Volume per atom as a handle on the pressure of PbTe (CsCl type)

So, for PbTe (CsCl type), we're looking for the volume per atom where the pressure comes out at -0.2 GPa, within 0.3 GPa. Each run is a B3LYP calculation in VASP 6.6.1. The runs available to us cover 30.132, 32.696, 33.337 and 34.187 Å³, and nothing in between.

The first run, at 32.696 Å³, gives 1.8 GPa.

So far the result is too high. We know that a smaller volume means a higher pressure. That points us to 34.187 Å³, which comes out at -0.1 GPa. Here the result is inside the tolerance, and the search is done after two runs.